The task is to find, among 10 crystals that contain magnesium, a crystal with a mean nearest-neighbour distance of 2.2445 Å, within 0.0300 Å. The mean nearest-neighbour distance is computed for one candidate after another, using WC in SIESTA 5.4.2. Each candidate's mean atomic mass is given below. These values are known before the search begins.

| candidate | structure | mean atomic mass (u) |
|---|---|---|
| MgSnN2 | R-3m | 42.76 |
| Mg3Pb2As2O2 | I4/mmm | 74.35 |
| CaMg2BiP | P3m1 | 65.73 |
| CaMgHN | I-4m2 | 19.85 |
| CaMg2Bi2 | P-3m1 | 101.33 |
| Mg5Cd3Se8 | P222 | 68.16 |
| MgTl | CsCl type | 114.34 |
| Mg3ZnF8 | C2/m | 24.19 |
| MgS2 | R-3m | 29.48 |
| MgS | wurtzite | 28.18 |

Earlier results give us a guide for crystals that contain magnesium. The mean atomic mass and the mean nearest-neighbour distance mostly rise together in them. So a higher mean atomic mass points to a larger mean nearest-neighbour distance.

1. The first candidate is MgS. Its mean nearest-neighbour distance comes out as 2.4644 Å.
2. That value is too high. A lower mean atomic mass should help, so we try CaMgHN (19.85 u). The result is 2.2507 Å.

The tolerance is met. We have found the crystal after two runs.